# Selection of a crystal from crystals of space group R-3m by its formation energy

The search is for a crystal among 12 crystals of space group R-3m whose formation energy is -0.37 eV/atom within 0.07 eV/atom. Calculations with PBE in VASP are done for one candidate at a time.

From earlier calculations, mean nearest-neighbour distance is available for every candidate and is given in the table below.

```
candidate    mean nearest-neighbour distance (Å)
InBi                                        3.48
CoMo3                                       2.67
Ti7CN6                                      2.13
AuPd3                                       2.80
ZrTaSi2                                     2.61
Y2Zn17                                      2.63
CoIrRu2Si8                                  2.40
AuPt                                        2.85
Zr2HfTi2O10                                 2.12
Ni3Pd2                                      2.56
ZrHf2Nb2N5                                  2.24
Zn6AlBi                                     2.68
```

For crystals of space group R-3m, earlier results show that a larger mean nearest-neighbour distance mostly goes with a higher formation energy. This was used to guide the choice.

Starting with Zr2HfTi2O10, a value of -3.14 eV/atom is found. Too low a value is obtained, so the search moves to a larger mean nearest-neighbour distance. AuPt, at 2.85 Å, gives 0.03 eV/atom. From a straight line through the two most recent results, a mean nearest-neighbour distance of about 2.76 Å is expected to meet the target. AuPd3, with 2.80 Å, is nearest among those left and yields -0.01 eV/atom. As the result is above the target, CoMo3 was chosen next for its smaller mean nearest-neighbour distance (2.67 Å). This gives 0.21 eV/atom. The rule of thumb fails for CoMo3, whose result is further from the target. This shows that mean nearest-neighbour distance is not the whole story, and the search continues. To bring the result down, CoIrRu2Si8 was tried, having a smaller mean nearest-neighbour distance of 2.40 Å. It gives -0.36 eV/atom. This is therefore the crystal that was being looked for, with the target of -0.37 eV/atom met within tolerance.